PBEsol calculations in VASP 6.6.1 are used to find, among 13 crystals of space group R3, one with a formation energy of −0.613 eV/atom. A result within 0.100 eV/atom counts as a match. Candidates are calculated one by one. The mean nearest-neighbour distances of the candidates come from earlier calculations. They are as follows.

| candidate | mean nearest-neighbour distance (Å) |
|---|---|
| Nb2GeO6 | 1.90 |
| Cd3Au9SnPb2 | 2.78 |
| SrYTiB2O7 | 1.60 |
| Cr2AlGaO6 | 1.91 |
| Co6PdPtSi8 | 2.34 |
| Sc2Al3In3O12 | 1.96 |
| Hg3SeS2 | 2.57 |
| AlInGeSnO6 | 1.96 |
| BaNbFe2O6 | 2.02 |
| CrFeBi2O6 | 2.04 |
| Hf3Nb3SnSb | 2.76 |
| Li2ZrWO6 | 1.95 |
| Cu3AuPd2Sn6 | 2.62 |

Within crystals of space group R3, the formation energy is mostly higher where the mean nearest-neighbour distance is larger. Earlier results show this trend. It guides which candidate comes next.

Cu3AuPd2Sn6 is calculated first. It gives −0.263 eV/atom.

Too high. Hg3SeS2 is chosen next for its smaller mean nearest-neighbour distance of 2.57 Å. The result is −0.176 eV/atom.

The result for Hg3SeS2 moved away from the target, against the rule of thumb. The mean nearest-neighbour distance is not all that counts. We need a lower value, so we choose Co6PdPtSi8, with a smaller mean nearest-neighbour distance of 2.34 Å. Its result is −0.618 eV/atom.

This crystal is the one sought. The search ends.